### Determination of the pressure at which Sr2TiBr2N2 (I4/mmm) attains a target density

It was to be determined at which pressure the density of Sr2TiBr2N2 (I4/mmm) comes to 5.87 g/cm³ within 0.05 g/cm³. Calculations were performed with VASP at the PBEsol level. No runs can be carried out except at 0, 5, 10, 15 and 20 GPa.

The starting point was 0 GPa, for which 4.98 g/cm³ was found. So far the result is too low. It is known that pressure raises the density. Accordingly, 10 GPa is chosen as the next setting, and 5.73 g/cm³ is obtained. The previous change proved too small. Proceeding in the same direction, a run at 20 GPa was carried out and yielded 6.16 g/cm³. Drawing a straight line through the last two points yields about 13.3 GPa for the target. The next run was therefore performed at 15 GPa, giving 5.96 g/cm³. No setting reaches the target within the tolerance. The target of 5.87 g/cm³ lies between the results for the neighbouring settings 10 GPa and 15 GPa, but neither result is close enough. The closest is obtained with 15 GPa, at 5.96 g/cm³. A straight line between the two results reaches the target at about 13.0 GPa.